Using SevenNet-0 in SevenNet, the longitudinal speed of sound is calculated for candidates from a set of 11 crystals of space group R-3m, one after another, until one reaches 8.6 km/s within 0.2 km/s. The table below lists the mean nearest-neighbour distance of each candidate, taken from earlier calculations.

```
candidate    mean nearest-neighbour distance (Å)
NaBiO2                                    2.4657
TaVCN                                     2.1400
Zr2CO                                     2.3113
MoB3                                      1.8848
Hf3V2N5                                   2.1746
Au4Ru                                     2.8019
TlBiTe2                                   3.2530
NbCrC2                                    2.1293
Cs4TiGeCl12                               2.6620
Zr2NO                                     2.2855
Al4NiAgRu2                                2.5108
```

Among crystals of space group R-3m, a larger mean nearest-neighbour distance has mostly gone with a lower longitudinal speed of sound in earlier results, and the search makes use of this.

The calculation for Al4NiAgRu2, the first candidate, gives 5.3 km/s. The value falls short of the target. The next choice is MoB3, which has a smaller mean nearest-neighbour distance of 1.8848 Å, and the calculation gives 8.5 km/s. This is close enough to the target of 8.6 km/s, and the search among the crystals ends here.